### Adjusting biaxial strain in the (0001) plane to reach a target strain normal to the plane in Li2ZrF6 (P-31m)

Goal: find the biaxial strain in the (0001) plane at which the strain normal to the plane of Li2ZrF6 (P-31m) equals 0.79 % to within 0.08 %. Method: PBEsol calculations in VASP. The available settings are -1, -0.5, +0.5 and +1 %. Values between them cannot be run.

Starting at +1 %, the calculation gives -0.76 %. The next run uses -0.5 % and gives 0.39 %. This choice follows from two facts: the value so far is too low, and a crystal that is stretched in a plane usually gets thinner across it.

A linear estimate from the last two runs puts the target near -1.02 %. We use the closest available setting, -1 %. It gives 0.78 %. This is within the tolerance, so the search ends.